Calculations with r2SCAN in VASP 6.6.1 are used to find at which strain along [010] under uniaxial stress the density of TaW4Mo3 (Cmmm) equals 15.39 g/cm³, within 0.01 g/cm³. Calculations are available only at -1, 0, +1 and +2 %.

Starting at 0 %, the result is 15.53 g/cm³. So far the value is too high. It is known that stretching a crystal usually lowers its density, and this points to +2 % as the next setting. The calculation there gives 15.40 g/cm³. The run at +2 % gives 15.40 g/cm³, which meets the target of 15.39 g/cm³. This ends the search after two runs.